At what biaxial strain in the (001) plane does the volume per atom of Zr2NiPtSi4 (Pm) come to 15.512 Å³, within 0.030 Å³? To find out, calculations were run with PBE in CP2K. Calculations are available only at the settings -2, -1, 0, +1 and +2 %.

A first calculation at 0 % gives a value of 15.306 Å³. The value so far is too low. Since stretching a crystal usually gives it more volume, the next run used +1 %, which gave 15.451 Å³. The last step went in the right direction but not far enough, so the next run is made further on, at +2 %. It gives 15.601 Å³. The search ends without a suitable setting. The target of 15.512 Å³ falls between the results for the neighbouring settings +1 % and +2 %, yet both lie outside the tolerance. The nearest result is that of +1 %, at 15.451 Å³, and linear interpolation places the target at about +1.4 %.